Search for the pressure that brings the density of Sc2AlInO6 (R3) to 4.98 g/cm³, within 0.01 g/cm³, using WC calculations in SIESTA 5.4.2. Possible settings for the runs: 0, 2, 4 and 6 GPa only.

Began at 6 GPa and got 5.03 g/cm³. As the value is too high and pressure raises the density, the search moves to 2 GPa. This gives 4.93 g/cm³.

Drawing a straight line through the last two points puts the target near 4.0 GPa. The closest setting on offer is 4 GPa. Result: 4.98 g/cm³. This is close enough to 4.98 g/cm³, so the search ends here, after three runs.